Finding a crystal with a wanted change in volume per atom among point defects in crystals that contain oxygen

We want to find, among 16 point defects in crystals that contain oxygen, one with a change in volume per atom of 2.54 % give or take 0.20 %. Each candidate is calculated in turn using the chgnet package with CHGNet 0.3.0. Earlier calculations give the distance to the site's neighbours of all candidates, collected in the following table.

| candidate | crystal structure | defect | mean distance to neighbours (Å) |
|---|---|---|---|
| CaMo2PbO8 | I-4 | 3.12% Cl | 2.4573 |
| SrO | rock salt | Se-doped, cell of 32 atoms | 2.8998 |
| Hf3TiO8 | P-43m | Ta-doped, cell of 48 atoms | 1.8933 |
| Sr3Ti2O7 | I4/mmm | 7.14% N | 1.9622 |
| ScAlO3 | R3c | 12.5% Zr | 2.1002 |
| FeBO3 | R-3c | In-doped, cell of 40 atoms | 2.1822 |
| AlGaO3 | Cc | N-doped, cell of 40 atoms | 1.8556 |
| HfO2 | P2_1/c | Y-doped, cell of 24 atoms | 2.2892 |
| SiGeN2O | P2_1 | 8.33% S | 2.2540 |
| MgAlInO4 | R3m | Bi-doped, cell of 28 atoms | 2.2860 |
| ZrHf2TiO8 | Pm | 12.5% N | 2.4428 |
| ZnCdO2 | Cm | 25% Cu | 2.0454 |
| NaMnO2 | C2/m | Pt-doped, cell of 32 atoms | 2.0250 |
| Al2Ga2GeO8 | C2/m | N-doped, cell of 26 atoms | 1.8013 |
| MnP2O6 | P-31m | N-doped, cell of 27 atoms | 1.7124 |
| ScGaIn2O6 | R3 | Ge-doped, cell of 40 atoms | 1.9635 |

Previous results for point defects in crystals that contain oxygen show change in volume per atom mostly increasing with distance to the site's neighbours, so the candidates are chosen with that in mind. First up is ScAlO3 with 12.5% Zr. The calculation gives a change in volume per atom of 3.32 %. Above target. Going to a smaller distance to the site's neighbours, we calculate Pt-doped NaMnO2 (2.0250 Å) and get 2.42 %. That matches 2.54 % within the tolerance, so this crystal is the one, found after two runs.